### Choosing among crystals of space group I-4 by mean nearest-neighbour distance

In this exercise, the mean nearest-neighbour distance of 14 crystals of space group I-4 is calculated one candidate at a time, using PBE+D3(BJ) in GPAW 26.7.0, until one comes within 0.050 Å of 1.510 Å.

Each candidate is listed below together with its mean atomic mass, which is known in advance.

```
candidate   mean atomic mass (u)
Si4SnC5                     29.1
GaInAg2Te4                 113.8
Ga2HgS4                     66.9
Ga2CdSe4                    81.1
BAsO4                       25.0
GaInCu2Se4                  78.4
Ga2HgSe4                    93.7
GaInCu2S4                   55.0
BPO4                        17.6
GaInCu2Te4                 102.8
AlGaCu2S4                   44.0
Si4PbC5                     38.0
Si4GeC5                     24.5
Ga2HgTe4                   121.5
```

Previous work on crystals of space group I-4 shows that a higher mean atomic mass mostly comes with a larger mean nearest-neighbour distance, which gives us a sensible order in which to try the candidates.

First, Ga2HgTe4 is calculated, giving a mean nearest-neighbour distance of 2.670 Å.

The result is above the target, so we move to a crystal with a lower mean atomic mass. We choose Si4GeC5 (24.5 u), which gives 1.895 Å.

This is too high, so the next candidate should have a lower mean atomic mass: BPO4, with 17.6 u. It gives 1.485 Å.

As this falls within the tolerance, the search ends with this crystal, after three runs in total.